Finding the biaxial strain in the (110) plane that gives Li2FeNiO4 (I-4m2) a chosen maximum atomic spin moment

Calculations with PBEsol in Quantum ESPRESSO are used to find out at which biaxial strain in the (110) plane the maximum atomic spin moment of Li2FeNiO4 (I-4m2) equals 2.77 μB, within 0.01 μB. Only the following settings are available for runs: -1.6, -0.8, 0, +0.8 and +1.6 %.

A first calculation at -1.6 % yields 2.65 μB. An initial calculation at the limit of the range gave a value below the target. Only settings in one direction are therefore left, and -0.8 % follows with 2.70 μB.

A straight line through the last two runs reaches the target at about +0.32 %. The nearest available setting is 0 %, which gives 2.73 μB. Drawing a straight line through the last two results, we expect the target near +1.07 %. We run at +0.8 %, the closest setting available, and obtain 2.76 μB. We have reached the target of 2.77 μB within the tolerance, which ends the search.